You want to know what thickness of a film with (100) faces brings the band gap of MgZn4S5 (I-4) to 1.80 eV, give or take 0.03 eV. I find out with PBEsol+D3 in SIESTA 5.4.2. The structures come from an earlier relaxation with PBEsol, not with the method used here. Keep in mind that the setup allows 4.3, 8.6, 12.8 and 17.1 Å and nothing else.

The first run, at 12.8 Å, gives 1.71 eV. The value lies below the target. To find the direction, I add a run at 4.3 Å, which gives 2.26 eV.

The results at 4.3 Å and 12.8 Å lie on either side of the target, so 8.6 Å is next. It gives 1.78 eV. It falls within the tolerance, which ends the search after three runs.